**Finding the share of Sc replaced by Pb that gives ScSe (rock salt) the volume per atom we want**

Which share of Sc replaced by Pb gives ScSe (rock salt) a volume per atom of 23.146 Å³, to within 0.500 Å³? We find out by calculating with PBE in GPAW 26.7.0. The settings we can actually compute are 0, 25, 50, 75 and 100 %, and that is the full list.

Our first try is at 100 %, and it comes out at 29.917 Å³.

Starting at an end of the range, we get a value that is too high. That leaves one direction to search in. 50 % comes next and gives 25.498 Å³.

We take a linear estimate through the last two runs: about 23 %. The nearest available setting, 25 %, gives 22.966 Å³.

We now hit 23.146 Å³ within the tolerance, which finishes the search after three runs.

The table below lists every run from above, in the order we ran them.

| share replaced (%) | volume per atom (Å³) |
|---|---|
| 100 | 29.917 |
| 50 | 25.498 |
| 25 | 22.966 |